# Crystals of space group R-3c that contain oxygen and their volumes per atom: finding a match

We have 11 crystals of space group R-3c that contain oxygen and want one whose volume per atom is 9.621 Å³, plus or minus 0.200 Å³. One candidate at a time, we calculate it with PBE in VASP 6.6.1.

What we already know for every candidate is the mean atomic mass, listed here.

<table>
<tr><th>candidate</th><th>mean atomic mass (u)</th></tr>
<tr><td>LiBiO3</td><td>52.8</td></tr>
<tr><td>InBO3</td><td>34.7</td></tr>
<tr><td>LaFeO3</td><td>48.6</td></tr>
<tr><td>PrTiO3</td><td>47.4</td></tr>
<tr><td>WO3</td><td>58.0</td></tr>
<tr><td>ScAlO3</td><td>24.0</td></tr>
<tr><td>AlGaO3</td><td>28.9</td></tr>
<tr><td>LaAlO3</td><td>42.8</td></tr>
<tr><td>CuBiO3</td><td>64.1</td></tr>
<tr><td>LuCrO3</td><td>55.0</td></tr>
<tr><td>Cr2O3</td><td>30.4</td></tr>
</table>

We can lean on what is known for crystals of space group R-3c that contain oxygen. There, those with a higher mean atomic mass have mostly shown a larger volume per atom, and this guides the choice.

So we try CuBiO3 first, and the volume per atom is 13.697 Å³.

Too high. We go to a lower mean atomic mass and take AlGaO3, whose mean atomic mass is 28.9 u. That gives 9.508 Å³.

Since the result is within the tolerance of the target value, this is the crystal we wanted.